## Setting the lattice parameter a of BaSi2 (P-3m1) by pressure

For BaSi2 (P-3m1), which pressure gives a lattice parameter a of 4.014 Å within 0.003 Å? Calculations with PBEsol in VASP answer this. The run grid is fixed at 0, 1, 2 and 4 GPa. Points between these settings cannot be run.

At 0 GPa, the first calculation gives 4.048 Å. It is known that pressure usually shortens the lattice parameters. The value is too high, so 2 GPa is the next setting. It gives 4.015 Å. The result is close enough to 4.014 Å. The search ends here, after two runs.